**Screening crystals of three elements for a target value of effective hole mass**

The task is to find one of 13 crystals of three elements whose effective hole mass is 0.396 mₑ, within 0.090 mₑ. The effective hole mass is obtained from calculations with PBE in VASP 6.6.1, made for a single candidate at a time.

As a starting point, the following table lists the minimum direct gap for each candidate, as known from earlier calculations.

<table>
<tr><th>candidate</th><th>structure</th><th>minimum direct gap (eV)</th></tr>
<tr><td>Si2Ge3C5</td><td>Cm</td><td>1.2</td></tr>
<tr><td>Al7Sb5As2</td><td>R3m</td><td>0.3</td></tr>
<tr><td>Al5BiSb4</td><td>R3m</td><td>0.7</td></tr>
<tr><td>Ca4HfO6</td><td>R-3c</td><td>3.8</td></tr>
<tr><td>Zr3Si5C8</td><td>P3m1</td><td>0.9</td></tr>
<tr><td>LuScO3</td><td>P2/m</td><td>4.0</td></tr>
<tr><td>Sr2SCl2</td><td>Ibam</td><td>3.2</td></tr>
<tr><td>Ga2AsP</td><td>P3m1</td><td>0.7</td></tr>
<tr><td>Hf5SiN8</td><td>F-43m</td><td>1.2</td></tr>
<tr><td>NbGaO4</td><td>Pmc2_1</td><td>2.6</td></tr>
<tr><td>CsNaI2</td><td>P-3m1</td><td>3.5</td></tr>
<tr><td>MgZn5O6</td><td>P3m1</td><td>1.0</td></tr>
<tr><td>Al7GaN8</td><td>P3m1</td><td>3.4</td></tr>
</table>

In earlier results for crystals of three elements, the minimum direct gap and the effective hole mass have mostly risen together, so that a larger minimum direct gap points to a larger effective hole mass. This serves as a guide for the search. For the first candidate, Al7Sb5As2, the effective hole mass is found to be 0.173 mₑ. This is too low, so a crystal with a larger minimum direct gap comes next: Al5BiSb4, whose minimum direct gap is 0.7 eV. It gives 0.119 mₑ. With Al5BiSb4 the result moves away from the target rather than towards it. The minimum direct gap is thus not all that matters, though it still guides the further search. Being too low, this points towards a larger minimum direct gap. The candidate MgZn5O6, with a minimum direct gap of 1.0 eV, gives 0.591 mₑ. Taking the last two results as lying on a straight line, one expects the target near a minimum direct gap of 0.9 eV. We therefore calculate Zr3Si5C8, whose minimum direct gap of 0.9 eV is the closest left, and obtain 0.370 mₑ. This is the crystal that was sought, and the search ends here.